The aim is to find the pressure at which TiFe2BiO6 (R3) has a lattice parameter c of 14.50 Å, within 0.04 Å. Each run is a PET-OMat-S calculation in UPET. Runs can only be done at 0, 3, 6, 9 and 12 GPa.

The first setting is 0 GPa, and it gives 14.83 Å. So far the result is too high. It is known that pressure usually shortens the lattice parameters. This points to 3 GPa as the next setting, which gives 14.64 Å.

A linear estimate from the last two runs points to about 5.2 GPa. The closest setting on offer is 6 GPa. It gives 14.47 Å. That meets the target within the tolerance, so the search finishes with three runs.